Target: a lattice parameter a of 4.5355 Å for ZrN (rock salt), within 0.0030 Å. Setting varied: share of Zr replaced by Hf. Method: PET-OMAD-S in UPET. For this question, the choice is limited to 0, 25, 50, 75 and 100 %, since those are the only settings at which runs are possible.

Starting at 100 %, we obtain 4.4970 Å.

Starting from an extreme setting, the first result was too low. Settings on that side are exhausted by definition, so we move inward to 75 %. The result there is 4.5099 Å.

Drawing a straight line through the last two results, the target falls at about 25 %. The nearest setting we can use is 25 %. It gives 4.5362 Å.

That result is close enough to the target, and the search ends.